Which strain along [11-20] under uniaxial stress brings the density of RhRu (P-3m1) to 12.32 g/cm³, within 0.01 g/cm³, was established by successive r2SCAN calculations with VASP. Only the settings 0, +1, +2 and +3 % can be examined, as the runs are restricted to these values.

The search begins at 0 %, where the value is 12.38 g/cm³.

Because stretching a crystal usually lowers its density, a result that is too high points to the side of the range where +1 % lies, and the run at that setting gave 12.32 g/cm³. This lies within the tolerance, and the search ended there.